We look for the biaxial strain in the (001) plane that brings the in-plane stress of NbAs (I4_1md) to -6.283 GPa (tolerance 0.600 GPa), calculating with PBEsol in GPAW. Settings available for runs: -2, -1, +1 and +2 %. Intermediate values are not covered.

At -1 %, the calculation gives -3.237 GPa. More stretching needs more tensile stress. With the value so far too high, the search continues at -2 %, which yields -6.471 GPa. This is within the tolerance, so the search ends. Between the runs, exactly -6.283 GPa corresponds to about -1.94 %.